# Matching a required density within crystals of space group P6/mmm

We calculate the density of 12 crystals of space group P6/mmm one by one with PET-OMat-S in UPET until one lands within 0.3 g/cm³ of 16.4 g/cm³. We have the mean atomic mass for all candidates in advance, as listed here.

| candidate | mean atomic mass (u) |
|---|---|
| Li3P | 12.95 |
| YAl2Ru3 | 74.35 |
| Li3N | 8.71 |
| MgB2 | 15.31 |
| YCd3Si2 | 80.38 |
| ScMn6Ge2Sn4 | 76.51 |
| BaPd5 | 111.57 |
| LaPt5 | 185.72 |
| WSi2 | 80.00 |
| LaFe5 | 69.69 |
| EuYAl6Ru4 | 67.25 |
| Li3As | 23.94 |

Earlier results show a trend within crystals of space group P6/mmm. A higher mean atomic mass mostly comes with a higher density, which points to the next candidate.

1. The first calculation, for BaPd5, returns a density of 9.3 g/cm³.
2. The value undershoots, so we select LaPt5, whose mean atomic mass of 185.72 u is higher. This gives 16.3 g/cm³.

That result matches the target within the tolerance, and this crystal is the one the search looks for.